The strain normal to the plane of SrRuO3 (I4/mcm) as a function of biaxial strain in the (001) plane

At which biaxial strain in the (001) plane does the strain normal to the plane of SrRuO3 (I4/mcm) come to −0.848 %, within 0.200 %? We answer this with PBE calculations in GPAW 26.7.0. Runs are available at -2.4, -1.2, +1.2 and +2.4 % and at no other setting.

The first run, at −1.2 %, gives 1.021 %.

It is known that a crystal that is stretched in a plane usually gets thinner across it. As the present result is too high, the search continues with +2.4 % and finds −1.811 %.

A straight line through the two latest points meets the target near +1.2 %. At +1.2 %, the closest available setting, we obtain −0.929 %.

The result lies within the tolerance, which ends the search after three runs.